### Which biaxial strain in the (001) plane gives MgZn2Cd2Te5 (Imm2) the wanted volume per atom

The aim is to find the biaxial strain in the (001) plane at which the volume per atom of MgZn2Cd2Te5 (Imm2) comes to 31.887 Å³, within 0.050 Å³, using PBEsol calculations in VASP 6.6.1. The accessible settings are limited to -2, -1, 0, +1 and +2 %, and no intermediate values can be run.

The first run, at 0 %, gives 31.449 Å³. At this stage the value is too low. Given that stretching a crystal usually gives it more volume, +1 % is the setting to try next, and it gives 31.675 Å³.

Using a straight line through the last two runs, the estimate is about +1.9 %. The nearest setting, +2 %, yields 31.882 Å³. That result lies within the tolerance, so the search stops here after three runs.